The pressure at which NbAlRu2 (Heusler) reaches a target linear thermal expansion coefficient at 300 K

The linear thermal expansion coefficient at 300 K of NbAlRu2 (Heusler) is to be brought to 5.26 ×10⁻⁶/K, within 0.06 ×10⁻⁶/K, by adjusting the pressure. Each setting is calculated with PBEsol using VASP. Calculations are available only at the following settings: 0, 3, 6, 9 and 12 GPa.

The first run, at 0 GPa, gives 6.08 ×10⁻⁶/K.

With the first value too high at an end of the available range, all remaining settings lie on one side of it. Next comes 3 GPa, at which the result is 5.72 ×10⁻⁶/K.

Drawing a straight line through the last two results gives about 6.8 GPa for the target. The run is made at 6 GPa, the nearest available setting, and yields 5.39 ×10⁻⁶/K.

The step was in the right direction but fell short. A run further on, at 9 GPa, yields 5.10 ×10⁻⁶/K.

Neither 6 GPa nor 9 GPa, which are neighbouring settings, gives a result within the tolerance, although the target of 5.26 ×10⁻⁶/K lies between their values. The better of the pair is 6 GPa, giving 5.39 ×10⁻⁶/K. Interpolating linearly, the target would be met at about 7.3 GPa.